### A survey of crystals that contain carbon for a prescribed bulk modulus

Among 10 crystals that contain carbon, a crystal is sought with a bulk modulus of 94.9 GPa, within a tolerance of 7.0 GPa. The bulk modulus of each candidate is calculated in turn with PET-MAD-S 1.6, using UPET.

The table below lists the formation energy of each candidate, taken from earlier calculations.

| candidate | formation energy (eV/atom) |
|---|---|
| TiTaNb2C4 (P2/m) | -0.8174 |
| Ta2C (CdI2 type) | -0.7180 |
| Si6GeC3 (R3m) | 0.2897 |
| Ga2CS (R3m) | -0.1905 |
| Ge3Sn5C2 (Cm) | 0.5601 |
| Ge4SnC (P3m1) | 0.5433 |
| MoSi3C4 (P3m1) | -0.0525 |
| Ti3VC4 (I4/mmm) | -0.9319 |
| Si3GeSnC3 (Pm) | 0.4101 |
| Mo2Si3C5 (Imm2) | 0.2317 |

In earlier results for crystals that contain carbon, the formation energy and the bulk modulus mostly move in opposite directions, those with a higher formation energy having a lower bulk modulus. This serves as a guide to the choice.

1. Ta2C is calculated first and gives 246.8 GPa.
2. To lower the result, the search moves to a higher formation energy, selecting Si3GeSnC3 (0.4101 eV/atom). The value obtained is 97.6 GPa.

The result matches the target of 94.9 GPa, so this crystal is the one sought.